Runs with PBEsol in VASP 6.6.1 are used to find the share of Al replaced by Ga at which Al2AsP (Pmc2_1) reaches a volume per atom of 21.653 Å³. A deviation of up to 0.020 Å³ is accepted. Runs are possible only at 0, 25, 50, 75 and 100 %.

At 75 %, the first run yields 21.410 Å³. The value is too low. With one point the direction is unclear. At 50 %, the second run gives 21.501 Å³. A linear estimate from the last two runs points to about 8 %. We run at 0 %, the closest setting available. The result is 21.648 Å³. The tolerance is met, so the search ends. It took three runs in total.